The question is which of the 10 crystals that contain tungsten reaches a Fermi velocity of 4.54 ×10⁵ m/s within 0.20 ×10⁵ m/s. Each candidate gets its own calculation with AM05 in SIESTA. The crystal structures used here were relaxed beforehand with PBEsol.

Known beforehand is the mean atomic mass of every candidate:

| candidate | structure | mean atomic mass (u) |
|---|---|---|
| TaWC2 | R-3m | 97.20 |
| ZrTaW2 | P2/m | 159.96 |
| ZrWC2 | P-6m2 | 74.77 |
| CoCuW2 | P4/mmm | 122.54 |
| TiTaW2 | P2/m | 149.12 |
| TaW2Mo | P2/m | 161.15 |
| TiRu2W | P4/mmm | 108.46 |
| AlWN2 | P3m1 | 59.71 |
| W2Mo | CdI2 type | 154.54 |
| W2C | CdI2 type | 126.56 |

Among crystals that contain tungsten, those with a higher mean atomic mass mostly have a higher Fermi velocity. Earlier results show this. The search uses it.

1. CoCuW2 goes first and gives 3.84 ×10⁵ m/s.
2. The value is too low. So the next pick is TiTaW2, whose mean atomic mass is higher, at 149.12 u. It gives 3.90 ×10⁵ m/s.
3. The result is below the target, so a crystal with a higher mean atomic mass comes next. This is ZrTaW2, with 159.96 u. Its result is 4.44 ×10⁵ m/s.

ZrTaW2 gives 4.44 ×10⁵ m/s, which meets the target of 4.54 ×10⁵ m/s. The search needed three runs.